### Screening crystals of space group Cmcm by their maximum zone-centre phonon frequency without LO shift

Our task is to find a crystal. It should have a maximum zone-centre phonon frequency without LO shift of 145.57 cm⁻¹, within 10.00 cm⁻¹. The candidates are 10 crystals of space group Cmcm, and we calculate them one by one with PET-OMat-S in UPET 0.3.1. The next table shows one known value per candidate. It is the mean nearest-neighbour distance, taken from earlier calculations.

```
candidate	mean nearest-neighbour distance (Å)
WSiGe	2.653
LaSi	2.833
ScCrGe2	2.471
CsCu2Cl3	2.529
TaSbO5	1.909
LuCrGe2	2.537
CsAu2I3	3.025
CsInCl2	3.169
K4As3	3.026
Fe2CoNi	2.427
```

Earlier results for crystals of space group Cmcm show a trend. Those with a larger mean nearest-neighbour distance mostly have a lower maximum zone-centre phonon frequency without LO shift. We use this to guide our choice.

We start with K4As3. The calculation gives 237.43 cm⁻¹.

The target is lower than this. We move to a crystal with a larger mean nearest-neighbour distance. That is CsInCl2, at 3.169 Å. The result is 151.37 cm⁻¹.

This crystal is the one we wanted. The search ends after two runs.